The target is a volume per atom of 11.02 Å³ for YScAlN3 (P3m1), within 0.03 Å³. To find the biaxial strain in the (0001) plane that gives it, runs with r2SCAN in GPAW were made. Only the following settings are available for the runs: -3, -2, -1 and 0 %.

The search begins at 0 %, which gives 11.40 Å³. It is known that stretching a crystal usually gives it more volume. As the current value is too high, the next setting is -1 %, and it gives 11.22 Å³. The last two runs, joined by a straight line, point to about -2.1 %. Taking the nearest setting, -2 %, gives 11.04 Å³. That is close enough to 11.02 Å³, so the search stops after three runs.